## The biaxial strain in the (0001) plane at which GaAlN2 (P3m1) reaches a chosen band gap

Using PBEsol in FLEUR, we calculate the band gap of GaAlN2 (P3m1) at several values of the biaxial strain in the (0001) plane until it reaches 2.88 eV, within 0.01 eV. Calculations are available only at -2, -1, 0, +1 and +2 %, so the answer has to be chosen from among these settings.

Starting at -2 %, the result is 2.90 eV.

We started at one end of the available settings, and the value there is too high. Only the settings on the opposite side can help, so the next run uses 0 % and yields 2.83 eV.

Taking the last two runs as points on a straight line puts the target at roughly -1.4 %. Running at -1 %, as near to that as the settings allow, gives 2.88 eV.

Since this lies within the tolerance of the target value, we stop here, having made three runs in total.